Among 11 crystals of four elements, a crystal is sought whose minimum direct gap equals 2.84 eV, within 0.20 eV. Each candidate is calculated in turn with r2SCAN in GPAW.

The following table lists the formation energy of each candidate, known from earlier calculations.

```
candidate           formation energy (eV/atom)
Sc3Al2InN6 (Cm)                        -1.4358
ZnCd3Te2Se2 (Amm2)                     -0.6407
Cd4Hg2Se3S3 (P3m1)                     -0.6049
ScGaInN3 (P3m1)                        -0.7264
AlTlAsP (Pmm2)                         -0.2782
Cs2TaAgS4 (Fddd)                       -1.2947
CsNa2ScF6 (I4/m)                       -3.3222
BaMgC2O6 (R-3m)                        -2.3334
In4TeSe2S (Fmm2)                       -0.5102
YScIn2N4 (Pm)                          -0.9724
TaAl2BiO8 (P2)                         -2.5183
```

Previous results show a trend within crystals of four elements: a higher formation energy mostly goes with a smaller minimum direct gap. The search uses this to choose. First in line is YScIn2N4. Its calculated minimum direct gap is 1.60 eV. Since the result falls short of the target, the next candidate is Sc3Al2InN6, with a lower formation energy of -1.4358 eV/atom. Its result is 2.69 eV. That crystal meets the target of 2.84 eV, and the search stops here.